To locate the pressure that brings the volume per atom of Pb2SeS (R-3m) to 26.39 Å³ (tolerance 0.09 Å³), we carried out a series of PBEsol calculations with VASP. Calculations are available only at the following settings: 0, 1.5, 3 and 4.5 GPa.

An initial calculation at 0 GPa yields 27.02 Å³. Because pressure lowers the volume per atom, a value that is too high indicates on which side the target lies. The next run was therefore made at 1.5 GPa and yielded 26.35 Å³. This lies within the tolerance of the target value, and the search therefore stops here.